The task is to identify, from 11 crystals of space group P-3m1, a crystal whose formation energy equals -0.9271 eV/atom within 0.0700 eV/atom. I proceed candidate by candidate, calculating the formation energy with SevenNet-0 in SevenNet.

For each candidate the mean atomic mass is already known. It is listed in the following table.

```
candidate  mean atomic mass (u)
Zr3CN2                     52.3
Ti2InN3                    42.1
Ti3CN2                     30.6
TaWN2                      98.2
LaYAl2O6                   37.8
WMo2N3                     69.6
IrRu                      146.6
BaAg2Se2                  102.2
AlCo3                      50.9
Au3Bi2                    201.8
ZrTi2N3                    38.2
```

Among crystals of space group P-3m1, a higher mean atomic mass has mostly gone together with a higher formation energy in earlier results, and I let this guide my choice.

1. A first calculation, for Ti3CN2, gives -1.5183 eV/atom.
2. This is too low, so I turned to a crystal with a higher mean atomic mass: WMo2N3, whose mean atomic mass is 69.6 u. It gives -0.4021 eV/atom.
3. On a linear estimate, the target corresponds to a mean atomic mass of about 51.3 u. Among the candidates not yet tried, AlCo3 is closest with 50.9 u. Its result is -0.0954 eV/atom.
4. Contrary to expectation, AlCo3 moves the result away from the target. The mean atomic mass is thus only a partial guide, but I keep to the search. As the value is too high, I went on to ZrTi2N3, whose mean atomic mass of 38.2 u is lower. The calculation gives -1.7184 eV/atom.
5. A straight line through the last two results puts the target at a mean atomic mass of about 44.4 u. Of the remaining candidates, Ti2InN3 comes nearest, at 42.1 u, and it gives -0.9872 eV/atom.

The search is over: this is the crystal that meets the target of -0.9271 eV/atom.